Finding the biaxial strain in the (001) plane that gives VPtSiGe (Pm) the wanted strain normal to the plane

The question is at which biaxial strain in the (001) plane the strain normal to the plane of VPtSiGe (Pm) reaches -3.031 %, within 0.300 %. I answered it with rev-vdW-DF2 calculations in CP2K 2026.2. The runs are limited to -3, -1.5, +1.5 and +3 %.

The first run, at -1.5 %, gives 1.515 %.

Right now the value is too high. Since a crystal that is stretched in a plane usually gets thinner across it, I moved to +3 %. The value there is -2.984 %. That is within the tolerance, so the search stops here.